Here are 11 crystals that contain nitrogen. We want one whose Debye temperature comes to 523.45 K, within 10.00 K. Candidates are calculated one after another with PET-OMAD-S in UPET. For every candidate, the mean atomic mass is already known:

| candidate | mean atomic mass (u) |
|---|---|
| ZrHfN2 (Pmmn) | 74.43 |
| Y2ScAlN4 (R3m) | 38.22 |
| ZrTa3Nb4N8 (P3m1) | 69.86 |
| TaNbN (P3m1) | 95.95 |
| Ti2NbCN2 (I4mm) | 38.11 |
| Ta2NbN3 (P-6) | 82.80 |
| AlB5N6 (P3m1) | 13.76 |
| ScAl2GaN4 (R-3m) | 28.08 |
| TaNbN2 (Imm2) | 75.47 |
| TiMoCN (R3m) | 42.46 |
| Sc3GaN4 (I4/mmm) | 32.58 |

Past calculations on crystals that contain nitrogen point to a trend. A higher mean atomic mass mostly comes with a lower Debye temperature. This guides the choice of candidates. The search opens with Sc3GaN4. Its Debye temperature is 804.72 K. That is too high, so the next candidate should have a higher mean atomic mass. The choice is ZrTa3Nb4N8, whose mean atomic mass is 69.86 u. It gives 586.83 K. Following a straight line through the last two points leads to a mean atomic mass of about 80.70 u. Among the remaining crystals, Ta2NbN3 is closest, at 82.80 u. It yields 546.70 K. A straight line through the last two results puts the target at a mean atomic mass of about 90.30 u. Of the candidates left, TaNbN comes nearest, at 95.95 u. It gives 383.50 K. What the search needed was a crystal with a mean atomic mass between 82.80 u and 95.95 u. Both the results so far and the rule guiding the search point to that range. Among the candidates not yet tried, none lies inside it. Ta2NbN3 came nearest, with 546.70 K.